At what biaxial strain in the (0001) plane does the minimum direct gap of HfS2 (CdI2 type) equal 1.500 eV to within 0.005 eV? This is determined by LDA calculations in PySCF. All calculations use structures previously relaxed with PBE+D3(BJ). Runs can be performed at -1.5, -1, -0.5 and 0 %, and at no other setting.

The first run, at 0 %, gives 1.598 eV. With -1 %, the next run gives 1.532 eV. This setting was chosen because the first run, made at the outermost available setting, gave a value above the target, which leaves settings on one side only. A straight line through the two most recent runs puts the target at roughly -1.48 %. The next run uses -1.5 %, the closest possible setting, and yields 1.497 eV. With this result the target of 1.500 eV is reached within the tolerance, and the search stops.